To find a maximum gap near the Fermi level of 0.8 eV within 0.1 eV among 12 boron-doped crystals, we calculated the candidates one at a time with PBEsol in VASP 6.6.1.

The table below lists the distance to the site's neighbours of each candidate, as found in earlier calculations.

```
candidate,crystal structure,defect,mean distance to neighbours (Å)
SiSn,zinc blende,"B-doped, cell of 32 atoms",2.0831
BeTeO4,I-4,"B-doped, cell of 30 atoms",1.4786
Si13Ge,Cm,"B-doped, cell of 28 atoms",2.0582
Si15Ge,Amm2,"B-doped, cell of 32 atoms",2.0760
Na2PdC2,P-3m1,"B-doped, −2% biaxial strain in the (0001) plane, cell of 30 atoms",1.3990
Hf2Si3C5,P3m1,"B-doped, cell of 30 atoms",2.0402
MgZnO2,Amm2,"B-doped, cell of 24 atoms",1.9724
CsCSN,Pnma,"B-doped, cell of 32 atoms",1.3164
CdGeP2,I-42d,"B-doped, cell of 32 atoms",2.0085
Sc2AlN3,Cmc2_1,"B-doped, cell of 36 atoms",1.7677
C,I4_1/amd,"B-doped, −1% biaxial strain in the (001) plane, cell of 32 atoms",1.5785
Si5GeN8,I-4,"B-doped, cell of 28 atoms",1.6003
```

In earlier results for boron-doped crystals, the ones with a larger distance to the site's neighbours have mostly had a smaller maximum gap near the Fermi level. We use this to pick the next candidate.

1. We start with B-doped MgZnO2, which gives 1.0 eV.
2. That is too high, so next comes a crystal with a larger distance to the site's neighbours: B-doped CdGeP2, at 2.0085 Å. It gives 1.0 eV.
3. Since that is too high, we pick B-doped Si13Ge, whose distance to the site's neighbours is larger at 2.0582 Å. Its result is 0.3 eV.
4. A linear estimate from the last two results points to a distance to the site's neighbours of about 2.0227 Å. The closest remaining candidate is B-doped Hf2Si3C5, at 2.0402 Å, and it gives 0.8 eV.

So this is the crystal we were looking for.